At which pressure does the density of RbCl (rock salt) come to 3.15 g/cm³, within 0.01 g/cm³? This was determined from PBEsol calculations in Quantum ESPRESSO. Calculations can be carried out at 0, 0.5, 1 and 2 GPa only.

The initial run was done at 0 GPa and yields 2.87 g/cm³. The value so far is too low. Since pressure raises the density, the next run uses 0.5 GPa, which gives 2.95 g/cm³. The linear estimate based on the last two points is about 1.75 GPa. Since 2 GPa is the nearest setting that can be used, it was run next and yields 3.15 g/cm³. With this, the tolerance is satisfied and the search was stopped.